# Thickness of a film with (100) faces as a means to set the minimum direct gap of K2S3 (Cmc2_1)

At which thickness of a film with (100) faces does the minimum direct gap of K2S3 (Cmc2_1) reach 1.284 eV, within 0.020 eV? We answer this with LDA calculations in SIESTA 5.4.2. Before these calculations, each structure was relaxed with HSE06. Calculations are available only at 3.6, 7.2, 10.8 and 14.3 Å.

At 3.6 Å, the result is 1.783 eV. An end setting was tried first, and its result exceeded the target. Settings on one side are left, so 10.8 Å is run next, yielding 1.357 eV. Moving further in the same direction, to 14.3 Å, yields 1.284 eV. The result lies within tolerance, so the search stops after three runs.